Problem: find a crystal among 12 crystals that contain lutetium with a band gap of 1.9 eV, within 0.2 eV. Method: calculate the band gap with rSCAN in VASP, candidate by candidate. The structures used here come from an earlier relaxation with PBEsol.

For all candidates, the mean atomic mass is known in advance:

```json
[
  {"candidate": "LuAg2 (I4/mmm)", "mean atomic mass (u)": 130.2},
  {"candidate": "LuSbP (C2)", "mean atomic mass (u)": 109.2},
  {"candidate": "Lu2Si2O7 (Fd-3m)", "mean atomic mass (u)": 47.1},
  {"candidate": "LuBiSb (C2)", "mean atomic mass (u)": 168.6},
  {"candidate": "LuZrPt4 (F-43m)", "mean atomic mass (u)": 174.4},
  {"candidate": "LuCl3 (P6_3/m)", "mean atomic mass (u)": 70.3},
  {"candidate": "LaLuO3 (P2_1/m)", "mean atomic mass (u)": 72.4},
  {"candidate": "K2LuCuI6 (Fm-3m)", "mean atomic mass (u)": 107.8},
  {"candidate": "Lu2S3 (R-3c)", "mean atomic mass (u)": 89.2},
  {"candidate": "Lu2Ti2O7 (Fd-3m)", "mean atomic mass (u)": 50.7},
  {"candidate": "LuRu (CsCl type)", "mean atomic mass (u)": 138.0},
  {"candidate": "LuVO4 (I4_1/a)", "mean atomic mass (u)": 48.3}
]
```

Among crystals that contain lutetium, a higher mean atomic mass mostly goes with a smaller band gap, according to earlier results. We use this to choose the next candidate. We begin with LuCl3. Its band gap comes out as 4.4 eV. Since the value is too high, we choose LuAg2, whose mean atomic mass is higher, at 130.2 u. Its result is 0.0 eV. A straight line through the last two results puts the target at a mean atomic mass of about 104.3 u. Among the remaining candidates, K2LuCuI6 comes nearest, with 107.8 u, and gives 1.8 eV. Since this result lies within the tolerance, this crystal is the one sought.